### BN (wurtzite): mean nearest-neighbour distance against strain along [11-20] under uniaxial stress

At which strain along [11-20] under uniaxial stress does the mean nearest-neighbour distance of BN (wurtzite) reach 1.5574 Å, within 0.0010 Å? Calculations with PBE in Quantum ESPRESSO answer this. The runs are limited to -2.4, -1.6, -0.8 and 0 %.

A run at 0 % comes first. It gives 1.5669 Å. The value so far is too high. We know that stretching a crystal usually moves its atoms apart. This points to −0.8 % as the next setting. It gives 1.5599 Å. The last step went the right way but not far enough. The next run goes further, to −2.4 %. It gives 1.5462 Å. Since the target falls between the results at −2.4 % and −0.8 %, −1.6 % comes next. There the value is 1.5530 Å. The target of 1.5574 Å lies between the results for −1.6 % and −0.8 %. Neither result is within the tolerance. The closer one is −0.8 %, with 1.5599 Å. A straight line between the two results reaches the target at about −1.09 %.

All runs described above are listed here in order.

```
strain (%)  mean nearest-neighbour distance (Å)
0                                        1.5669
−0.8                                     1.5599
−2.4                                     1.5462
−1.6                                     1.5530
```